We look among 9 crystals that contain platinum for one whose formation energy is -0.1807 eV/atom, to within 0.0100 eV/atom. Each candidate is calculated separately with PBE in GPAW. The table lists the volume per atom of every candidate, taken from earlier calculations.

```
candidate      structure  volume per atom (Å³)
Pt4PbBi2Sb          Pmm2                22.899
LiPt7              Fm-3m                15.145
BePt2Ge          Heusler                13.944
CoNiPt              I4mm                12.690
CdPt3         Cu3Au type                16.427
CuPt            I4_1/amd                14.022
Cd2Pt       antifluorite                22.252
Ni3Pt              P-6m2                12.457
Pt3IrSi4              Pm                15.137
```

In earlier results for crystals that contain platinum, volume per atom and formation energy mostly move in opposite directions: a larger volume per atom, a lower formation energy. That tells us where to look.

1. The first run, for Ni3Pt, gives 0.0619 eV/atom.
2. The result is above the target, so we move to a larger volume per atom. CdPt3 has 16.427 Å³ and gives -0.1831 eV/atom.

So this is the crystal we were looking for.